## Search for the strain along [001] under uniaxial stress that gives SiO2 (I4_1/amd) a target band gap

The question is at which strain along [001] under uniaxial stress the band gap of SiO2 (I4_1/amd) reaches 6.128 eV, within 0.010 eV. Calculations with PBEsol+D3(BJ) in Quantum ESPRESSO answer it. Structures were not relaxed in this step. They had been relaxed beforehand with PBEsol. No runs can be made at settings other than -2, -1, 0, +1 and +2 %.

At 0 %, the first run gives 6.066 eV.

The result lies below the target. The direction of change is not yet known. A second run follows at +2 %. It gives 5.936 eV.

The last two results define a straight line. It meets the target near -1.0 %. The next run is at -1 %, the nearest available setting, and gives 6.126 eV.

The tolerance is met. The search concludes with three runs in total.